Using PBEsol in the unnamed code, I searched for the share of Al replaced by Ga at which ScAl2 (cubic Laves) has a density of states near the Fermi level of 0.547 states/eV per atom, with a tolerance of 0.004 states/eV per atom. It should be said that runs could only be carried out at 0, 25, 50, 75 and 100 %, and no intermediate settings were considered.

The search began with a run at 75 %, giving 0.484 states/eV per atom.

The value is below the target, but with only one result the direction is unclear, so I tried 50 % next, which gives 0.505 states/eV per atom.

Moving in the same direction but further, to 0 %, gives 0.545 states/eV per atom.

The result is within the tolerance of the target, so the search finished after three runs.